The search seeks, among 11 crystals that contain antimony, one with a band gap of 0.50 eV to within 0.09 eV, calculating each candidate in turn with WC in GPAW. Before these calculations, the structures were relaxed with PBE.

The table lists the known mean atomic mass of every candidate.

| candidate | structure | mean atomic mass (u) |
|---|---|---|
| AlGaIn2Sb4 | Pm | 101.67 |
| Al5Sb2P3 | C2 | 47.14 |
| Ga2InSbP2 | P3m1 | 73.00 |
| Li16Sb2N8O | R-3 | 17.87 |
| KSbN2O8 | R-3 | 26.41 |
| GaSbO4 | P3_121 | 42.58 |
| HgSb2O6 | P-31m | 60.01 |
| GeSb2Te3S | Imm2 | 104.43 |
| Al3Ga3SbAs5 | P3m1 | 65.54 |
| KV2SbO8 | R-3 | 32.56 |
| In2SbAs | P-4m2 | 106.58 |

The choice is guided by earlier results for crystals that contain antimony, in which the band gap is mostly smaller where the mean atomic mass is higher.

1. For Ga2InSbP2, the first candidate, the band gap comes out as 0.00 eV.
2. To raise the result, Al3Ga3SbAs5, with a lower mean atomic mass of 65.54 u, is calculated next: 0.00 eV.
3. Too low, so the search turns to a lower mean atomic mass, choosing Al5Sb2P3 (47.14 u), which gives 1.15 eV.
4. The last two results, joined by a straight line, point to a mean atomic mass near 57.54 u. Among those left, HgSb2O6 at 60.01 u is closest, and it gives 0.49 eV.

HgSb2O6 gives 0.49 eV, meeting the target after four runs.